Using r2SCAN in VASP, we calculate the formation energy of 11 crystals that contain titanium one by one until we find a formation energy of -2.530 eV/atom within 0.080 eV/atom. For each candidate we already have the mean atomic mass, which is shown here.

| candidate | structure | mean atomic mass (u) |
|---|---|---|
| TiSiGe | Fdd2 | 49.53 |
| ZrTi4N5 | Immm | 35.27 |
| TiNbWC2 | R3m | 69.73 |
| TiZnN2 | I-42d | 35.32 |
| BaTiGaIr | F-43m | 111.78 |
| Ti5C2N3 | C2/m | 30.54 |
| ZrTi2GeO8 | I-42m | 32.30 |
| TiGeO4 | P312 | 30.75 |
| Ti3N2 | R-3c | 34.32 |
| ZrTi2MoN4 | R3m | 42.37 |
| Ti2CO6 | C222 | 22.64 |

Among crystals that contain titanium, a higher mean atomic mass has so far mostly gone with a higher formation energy. This guides the choice of the next candidate.

For Ti3N2, the first crystal we calculate, the formation energy is -1.649 eV/atom. That is too high, so the next candidate has a lower mean atomic mass: Ti2CO6, with 22.64 u. It gives -2.480 eV/atom. So this is the crystal we were looking for.